I looked for a crystal among 12 crystals that contain indium with a longitudinal speed of sound of 5.71 km/s, give or take 0.10 km/s. Each candidate was calculated in turn with PBE in VASP. The candidates, with their known mean atomic mass:

\begin{tabular}{lrr}
\hline
candidate & structure & mean atomic mass (u) \\
\hline
NaSrIn3P4 & P-43m & 64 \\
InAs & Pa-3 & 95 \\
Al2In3Sb3As2 & Imm2 & 91 \\
In2SbP & P-4m2 & 96 \\
In3AsP2 & I-4m2 & 80 \\
AlGaIn2N4 & P-42m & 48 \\
InBN2 & P-4m2 & 38 \\
Al2GaInSb4 & Pmm2 & 91 \\
Sc3InN4 & Pm-3m & 38 \\
Ga2InAs3 & P6\_3mc & 80 \\
GaInN2 & P-4m2 & 53 \\
ZnIn2O4 & spinel & 51 \\
\hline
\end{tabular}

For crystals that contain indium, earlier results point to a pattern: a higher mean atomic mass usually comes with a lower longitudinal speed of sound. That is what I went by here.

The first candidate is InAs, and its longitudinal speed of sound comes out as 3.72 km/s. Since the result is below the target, I picked NaSrIn3P4, with a lower mean atomic mass of 64 u. Its result is 4.05 km/s. That is too low, so next is a crystal with a lower mean atomic mass: InBN2, with 38 u. It gives 7.47 km/s. Drawing a straight line through the last two results points to a mean atomic mass near 51 u. I ran ZnIn2O4, with 51 u, and got 5.75 km/s. This is the crystal I was looking for, so the search ends here.